### Finding the shear strain between [110] and [001] that gives V2CrFe (Heusler) a set mean nearest-neighbour distance

We calculate the mean nearest-neighbour distance of V2CrFe (Heusler) with BEEF-vdW in VASP at several values of the shear strain between [110] and [001] until it equals 2.463 Å within 0.003 Å. The available settings are 0, +1.5, +3 and +4.5 %, and no others.

A first run at 0 % yields 2.499 Å. With the extreme setting the value is too high, which leaves settings on one side only. +1.5 % comes next and gives 2.481 Å.

A straight line through the last two runs reaches the target near +3.0 %. The nearest available setting, +3 %, gives 2.462 Å. The result is close enough to 2.463 Å, so the search is complete after three runs.